## Finding the pressure that gives Sr3SbAs (Pm-3m) the wanted band gap

I wanted to find the pressure at which Sr3SbAs (Pm-3m) had a band gap of 0.26 eV, to within 0.01 eV, and ran PBEsol+D3(BJ) calculations in VASP to find it. I was limited to runs at 0, 0.5, 1, 1.5 and 2 GPa, so no intermediate settings were tried.

The first run, at 0 GPa, gave 0.21 eV.

The result from the first run, made at an end setting, was too low. Because no setting existed past that end, the search could only continue in one direction, and 0.5 GPa gave 0.24 eV.

A straight line through the last two runs reached the target at about 0.83 GPa. The nearest available setting was 1 GPa, which gave 0.26 eV.

With that run inside the tolerance, the search was complete after three runs.